**Finding the share of Ba replaced by Pb that gives BaTe (rock salt) a chosen mean nearest-neighbour distance**

For BaTe (rock salt), we search for the share of Ba replaced by Pb that brings the mean nearest-neighbour distance to 3.227 Å within 0.010 Å. Each run is a PET-OMAD-S calculation in UPET 0.3.1. For this question the available settings are 0, 25, 50, 75 and 100 %. Intermediate values cannot be run.

At 0 %, the first calculation gives 3.472 Å.
Because the first run already sat at the end of the range and came out too high, every remaining setting lies on one side of it. We therefore continued with 25 % and obtained 3.418 Å.
Still short of the target, though the direction is right. A run at 50 % gives 3.359 Å.
We need to go further in the same direction, and 100 % gives 3.220 Å.
This is within the tolerance, so the search ends here.
If we interpolate between the runs, the setting for exactly 3.227 Å comes out at about 97.5 %.